Dependence of the volume per atom of ZrSiO4 (P6_3mc) on biaxial strain in the (0001) plane

The aim is to find the biaxial strain in the (0001) plane at which the volume per atom of ZrSiO4 (P6_3mc) reaches 23.562 Å³, within 0.030 Å³. This is determined by calculations with PBEsol in SIESTA 5.4.2. Runs are restricted to the settings 0, +1, +2 and +3 %.

At 0 %, the first run yields 23.497 Å³.

At this stage the result was too low. It is known that stretching a crystal usually gives it more volume. Accordingly, the search moved to +2 %, where the calculated value was 23.805 Å³.

Since the target falls between the values at 0 % and +2 %, a run is made at +1 %, which lies between these settings. It yields 23.658 Å³.

No setting was found. The results for 0 % and +1 % enclose the target of 23.562 Å³ without either lying within the tolerance. A straight line between them meets the target at about +0.4 %. Of the two, 0 % gives the nearer value, 23.497 Å³.